This entry searches 9 films that contain sulfur for one with an electron affinity of 3.91 eV, within 0.05 eV. Candidates are calculated one by one with PBEsol in VASP. The calculations use structures relaxed beforehand with r2SCAN.

Band gap for each candidate, from earlier calculations:

```
candidate	crystal structure	film	band gap (eV)
Cd3Se2S(100)	I-4m2	4.3 Å	1.90
Cd3Hg2Se2S3(11-20)	R3m	8.6 Å	1.10
Pb5Se2S3(010)	Immm	12.2 Å	1.15
HfTiS4(010)	Pc	18.6 Å	0.65
AgGaS2(110)	I-42d	8.2 Å	1.74
Pb7SeS6(100)	C2/m	8.6 Å	0.63
BiS2(001)	C2/m	22.0 Å	1.11
CsCSN(100)	Pnma	12.3 Å	4.19
MgS2(11-20)	R-3m	21.9 Å	0.98
```

For films that contain sulfur, earlier results indicate that the electron affinity is mostly smaller where the band gap is larger. The search uses this to decide which candidate to try.

HfTiS4(010) is calculated first. It gives 5.35 eV. Above the target. A larger band gap is needed, so AgGaS2(110) comes next, with 1.74 eV. Its result is 4.26 eV. Linear estimate: a band gap of about 2.09 eV. Nearest remaining candidate: Cd3Se2S(100), with 1.90 eV. Result: 3.88 eV. This crystal meets the target. Done.